# A search among crystals of space group P-4 for a crystal with a given band gap

The band gap of 15 crystals of space group P-4 is to be calculated with PBE in VASP, one candidate at a time, until one meets 2.360 eV within 0.200 eV. The mean nearest-neighbour distance of each candidate is known from earlier calculations and is listed in the following table.

```
candidate,mean nearest-neighbour distance (Å)
Pd8PI,2.409
Na6AsPSe8,2.571
Pt8PI,2.438
Pd8SbI,2.609
HfSi2SnO8,1.688
TiSi3O8,1.644
InTlCu2Se2S2,2.423
Sc4AlGa3N8,2.002
Al4Ga3InN8,1.935
Na6SbPS8,2.480
HfSi3O8,1.654
Y4AlGa3N8,2.054
NaLiI6O16,1.892
In2CuAgSe2S2,2.457
AlGa3In4N8,2.013
```

For crystals of space group P-4, earlier results indicate that the band gap is mostly smaller where the mean nearest-neighbour distance is larger, and the search made use of this.

Starting with In2CuAgSe2S2, the calculated band gap is 0.000 eV. The result is below the target, so Sc4AlGa3N8, with a smaller mean nearest-neighbour distance of 2.002 Å, is calculated next and gives 2.539 eV. Its value matches the target of 2.360 eV within the tolerance, so this crystal is the one the search was looking for.